# Matching a chosen density of states near the Fermi level within crystals that contain titanium

Of 10 crystals that contain titanium, one is sought whose density of states near the Fermi level is 0.131 states/eV per atom, within 0.020 states/eV per atom. Runs use rSCAN in VASP, one candidate after another.

Values of mean nearest-neighbour distance for the candidates come from earlier calculations and are given below.

```
candidate	structure	mean nearest-neighbour distance (Å)
TiTa3P4	Pm-3m	2.51
ZrTi	CsCl type	2.96
TiC	rock salt	2.16
ZrTi2Si2Ge	Cmmm	2.61
TiWN2	P-6m2	2.15
Sr2TiNbO6	P4/mmm	2.13
TiB2	P6/mmm	1.96
TiNb4C2N3	P-6m2	2.22
TiPt6Si2	P-6	2.49
Ti2TaN3	R32	2.16
```

Among crystals that contain titanium, a larger mean nearest-neighbour distance has mostly gone with a higher density of states near the Fermi level in earlier results. The search uses this as a guide, within crystals that contain titanium.

TiPt6Si2 is calculated first and gives 0.212 states/eV per atom. Since the value is too high, TiNb4C2N3 is chosen for its smaller mean nearest-neighbour distance of 2.22 Å. Its result is 0.477 states/eV per atom. This breaks the rule of thumb, as TiNb4C2N3 lies further from the target. Mean nearest-neighbour distance is not everything, so the search carries on. Since the value is too high, Sr2TiNbO6 is chosen for its smaller mean nearest-neighbour distance of 2.13 Å. Its result is 0.203 states/eV per atom. Too high. The next candidate should have a smaller mean nearest-neighbour distance, so TiB2 (1.96 Å) is tried. It gives 0.126 states/eV per atom. The crystal matches the target of 0.131 states/eV per atom, so no further crystals need checking.